This part of the report searches for the biaxial strain in the (0001) plane that gives CsNaCl2 (R-3m) a band gap of 4.432 eV, within 0.006 eV, based on calculations with PBEsol+SOC in GPAW. These calculations start from crystal structures which had been relaxed with PBE beforehand. Only the settings -1.5, 0, +1.5 and +3 % were available for the runs.

The search begins at 0 %, where the result is 4.422 eV. This value is lower than the target, and to find out which way to go a second run was made at +1.5 %, which gives 4.384 eV.

Since the last change moved the value away from the target, I went to the other side instead, to −1.5 %, where the result is 4.450 eV. Neither −1.5 % nor 0 % meets the tolerance, although the target of 4.432 eV lies between their results and the two settings are neighbours. The closest result is 4.422 eV, from 0 %. Drawing a straight line between both results gives about −0.5 % for the target.